### A search over the biaxial strain in the (001) plane for the Fermi velocity of TiAl (P4/mmm)

The Fermi velocity of TiAl (P4/mmm) depends on the biaxial strain in the (001) plane, and the task is to find the setting at which it equals 3.786 ×10⁵ m/s within 0.007 ×10⁵ m/s. All calculations use PBEsol in VASP. Runs can be carried out only at -1.5, 0, +1.5 and +3 %, so the answer has to be found among these settings.

At +1.5 %, the first run gives a value of 3.692 ×10⁵ m/s. The value lies below the target. Since one run alone does not indicate the direction to take, a second calculation is done at -1.5 %, which gives 3.788 ×10⁵ m/s. This result lies close enough to the target, so no further runs are needed.